Among 9 crystals that contain arsenic, which one has a Young's modulus of 94.9 GPa, within 2.0 GPa? Calculations with r2SCAN in VASP 6.6.1 check one candidate at a time.

The table below gives the mean nearest-neighbour distance for each candidate. The values come from earlier calculations.

| candidate | structure | mean nearest-neighbour distance (Å) |
|---|---|---|
| InBAsN | P3m1 | 1.845 |
| Al4GaAs3N2 | I-4m2 | 2.214 |
| Al3As2N | Cmc2_1 | 2.099 |
| CdSnAs2 | P-4m2 | 2.639 |
| Al3GaSb2As2 | Cmm2 | 2.531 |
| Be2SiSnAs4 | I-4 | 2.320 |
| MgSiAsP | I2_12_12_1 | 2.357 |
| AlGa2As3 | I-4m2 | 2.455 |
| GaIn2AsP2 | I-4m2 | 2.492 |

Earlier results for crystals that contain arsenic help here. In these, the Young's modulus is mostly lower when the mean nearest-neighbour distance is larger.

Al4GaAs3N2 is calculated first. Its Young's modulus is 151.4 GPa. The value is too high. A larger mean nearest-neighbour distance should help, so we try CdSnAs2 (2.639 Å). It gives 64.5 GPa. The last two results give a straight line. The target lies at a mean nearest-neighbour distance of about 2.490 Å. Of the candidates left, GaIn2AsP2 is closest (2.492 Å). It gives 94.9 GPa. The result meets 94.9 GPa. This is the crystal we sought, found after three runs.